At which biaxial strain in the (100) plane does the volume per atom of VPt2 (Immm) reach 14.49 Å³, within 0.03 Å³? Calculations with PET-OMat-S in UPET 0.3.1 answer this. The possible settings are -1.2, 0, +1.2 and +2.4 %, and no others.

The run at +2.4 % comes first and gives 15.19 Å³. The value so far is too high. Since stretching a crystal usually gives it more volume, the next setting is 0 %, which gives 14.70 Å³. A straight line through the last two runs reaches the target near -1.0 %. The nearest available setting, -1.2 %, gives 14.49 Å³. The result is within tolerance, which ends the search after three runs.